So, for YSc4GaN6 (C2): which share of Sc replaced by Al brings its band gap to 1.04 eV, to within 0.06 eV? We'll work it out with PBE, using the unnamed code. We can only run it at 0, 25, 50 and 100 %, so those are the settings to pick from.

Starting at 50 %, we get 1.16 eV.

The value is above the target, but one run doesn't tell us which way to move. At 0 % we get 0.53 eV.

The target lies between the results at 0 % and 50 %, so we try 25 %, which sits between them. It gives 1.02 eV.

So we're within the tolerance, and that ends the search.

Interpolated between the runs, the setting for exactly 1.04 eV would be around 28.6 %.